# The shear strain between [100] and [010] that gives LuAlO3 (Imma) a chosen band gap

Runs with r2SCAN in GPAW search for the shear strain between [100] and [010] that brings the band gap of LuAlO3 (Imma) to 5.197 eV, within 0.004 eV. At 0, +1.5, +3 and +4.5 % a run is possible, and at no other setting.

A first calculation at 0 % returns 5.188 eV.

Already at an end of the range, the first run gave a value that is too low. That leaves settings on one side only. Next is +1.5 %, which gives 5.198 eV.

Here the search ends, since the result is within the tolerance.